Determination of the pressure at which CoNi7Si4 (P-3m1) attains a target lattice parameter a

For CoNi7Si4 (P-3m1), the pressure giving a lattice parameter a of 3.8416 Å, with a tolerance of 0.0040 Å, was searched for. The calculations were carried out at the PBE level using VASP. The accessible settings are restricted to 0, 5, 10, 15 and 20 GPa, and no runs are possible at any other value.

At 0 GPa, a value of 3.9034 Å was obtained in the first run. A value that is too high has been obtained up to this point. Since pressure usually shortens the lattice parameters, the setting 5 GPa is selected next, and the result is 3.8771 Å. A straight line through the last two runs reaches the target at about 11.7 GPa. The nearest available setting, 10 GPa, was used next and gave 3.8534 Å. The target was approached but not reached. The setting was therefore advanced to 20 GPa, which gave 3.8112 Å. The last two results, joined by a straight line, place the target at about 12.8 GPa. At 15 GPa, the nearest setting available, 3.8314 Å was obtained. The search is ended without a suitable setting. For the neighbouring settings 10 GPa and 15 GPa, results on either side of 3.8416 Å were obtained, and neither lies within the tolerance. The nearest result, 3.8314 Å, was given by 15 GPa. Linear interpolation between the two places the target at about 12.7 GPa.